**A search of crystals of space group P3m1 that contain nitrogen for a prescribed density**

This section searches 8 crystals of space group P3m1 that contain nitrogen for a density of 4.379 g/cm³ within 0.300 g/cm³, calculating one candidate at a time with PBE in GPAW.

The candidates are listed below with their mean atomic mass, which is known beforehand.

```
candidate  mean atomic mass (u)
HfTiTaN3                     75
MgSiN2                       20
MgSnN2                       43
TiHgSbN                      96
MgGeN2                       31
Ga3AsN4                      43
Y3Al2BN6                     35
ZrHfWN3                      83
```

Among crystals of space group P3m1 that contain nitrogen, a higher mean atomic mass has mostly gone with a higher density in earlier results, and the choice is made accordingly.

1. For TiHgSbN, the first candidate, the calculation gives 6.569 g/cm³.
2. Since the value is too high, the search moves to a lower mean atomic mass and takes HfTiTaN3 (75 u), which yields 11.577 g/cm³.
3. The rule of thumb fails for HfTiTaN3, whose result moved away from the target. Factors other than the mean atomic mass evidently contribute, and further candidates are examined. Being above the target, the result points to a crystal with a lower mean atomic mass. For MgSiN2, with 20 u, the calculation gives 2.998 g/cm³.
4. The last two results, connected by a straight line, point to a mean atomic mass of about 29 u. The next candidate is therefore MgGeN2, whose mean atomic mass of 31 u is closest. Its result is 4.200 g/cm³.

This crystal is therefore the one sought, and the search ends.